Which of 8 crystals that contain palladium has a maximum zone-centre phonon frequency without LO shift of 156.7 cm⁻¹, within 6.0 cm⁻¹? Calculations with MACE-MPA-0 in MACE, one candidate at a time, can find out. Already on hand for all candidates is the mean atomic mass, given below.

| candidate | structure | mean atomic mass (u) |
|---|---|---|
| V3Zn8Pd | P4/mmm | 65.2 |
| Pd6Si2Ge | P-62m | 85.3 |
| MnPd | CsCl type | 80.7 |
| Ni3Pd | R-3m | 70.6 |
| Pd3Rh3Bi5Sb | Cm | 149.6 |
| Co2PdPt | Pmmm | 104.8 |
| Ni3PdGe4 | P2_1/m | 71.6 |
| TiPdRuSi6 | P3m1 | 47.1 |

Guided by earlier results for crystals that contain palladium, the search relies on the finding that those with a higher mean atomic mass mostly show a lower maximum zone-centre phonon frequency without LO shift. To begin, MnPd is calculated. Its maximum zone-centre phonon frequency without LO shift is 183.9 cm⁻¹. Since the value is above the target, Pd6Si2Ge follows, its mean atomic mass of 85.3 u being higher. It returns 341.4 cm⁻¹. The rule of thumb fails for Pd6Si2Ge, whose result moves away from the target. Something besides mean atomic mass matters, so more candidates follow. Since the value is above the target, Pd3Rh3Bi5Sb follows, its mean atomic mass of 149.6 u being higher. It returns 156.6 cm⁻¹. That matches the target of 156.7 cm⁻¹, so this crystal is the one sought.